# Share of Si replaced by Sn needed for SiGe (zinc blende) to reach a target density

At which share of Si replaced by Sn does the density of SiGe (zinc blende) come to 5.254 g/cm³, within 0.080 g/cm³? PBEsol calculations in Quantum ESPRESSO were used to find out. Runs were possible only at 0, 25, 50, 75 and 100 %.

Run one was done at 100 % and gave 5.567 g/cm³.
The initial setting was at one end of the range, and the result was too high. All remaining candidates lay on one side of it. The next run used 75 % and gave 5.285 g/cm³.
This was within the tolerance, and the search ended after two runs.